## Screening of point defects in crystals that contain selenium for a target change in volume per atom

One of 12 point defects in crystals that contain selenium is to be identified whose change in volume per atom comes to −0.85 %, within 0.10 %. The candidates are calculated in turn with rev-vdW-DF2 in VASP. Values of the distance to the site's neighbours are available for every candidate from prior calculations. They are given in the table.

| candidate | crystal structure | defect | mean distance to neighbours (Å) |
|---|---|---|---|
| TaMoSe4 | P-3m1 | 12.5% Bi | 3.0850 |
| ZrMoTe2Se2 | P3m1 | 25% Sb | 3.0527 |
| Ga2TeSe | P6_3mc | 25% Sb, +0.8% biaxial strain in the (0001) plane | 2.7252 |
| HfSnSe4 | P-3m1 | Ga-doped, cell of 36 atoms | 2.6315 |
| MoTeSe | P-6m2 | 12.5% V | 2.5158 |
| TaMo3Se8 | P-6m2 | 12.5% Bi | 2.9890 |
| W2Se3S | P3m1 | N-doped, cell of 24 atoms | 2.0166 |
| Mo2TeSe3 | P-6m2 | Cl-doped, cell of 36 atoms | 2.4645 |
| NbMoSe4 | P-6m2 | Cl-doped, cell of 24 atoms | 2.5678 |
| MoSeS | P-6m2 | Sb-doped, +2% biaxial strain in the (0001) plane, cell of 24 atoms | 2.7805 |
| Ga4TeSe3 | P6_3mc | 12.5% Ge | 2.6975 |
| WMoSe4 | P-3m1 | 4.17% As | 2.5452 |

In earlier results for point defects in crystals that contain selenium, the distance to the site's neighbours and the change in volume per atom mostly rise together, a larger distance to the site's neighbours corresponding to a larger change in volume per atom. This trend directs the search. The search begins with Cl-doped NbMoSe4. Its change in volume per atom is 0.02 %. Being above the target, the result points to a crystal with a smaller distance to the site's neighbours. For Cl-doped Mo2TeSe3, with 2.4645 Å, the calculation gives −1.42 %. By a linear estimate, the target corresponds to a distance to the site's neighbours of about 2.5054 Å. The candidate nearest to this, MoTeSe with 12.5% V at 2.5158 Å, yields −0.80 %. This is the crystal that was looked for, and the search stops here.